At which biaxial strain in its plane does the band gap of HfTeSe (single layer) come to 0.362 eV, within 0.030 eV? We settle this by calculations with HSE06 in VASP. All structures were first relaxed with PBE and then used as they were. Calculations are available only at the following settings: 0, +1.2, +2.4 and +3.6 %.

Starting at +2.4 %, the result is 0.558 eV. Being above the target, this result calls for a second run to find the trend. At +1.2 % we obtain 0.375 eV. This is within the tolerance, so the search ends here after two runs.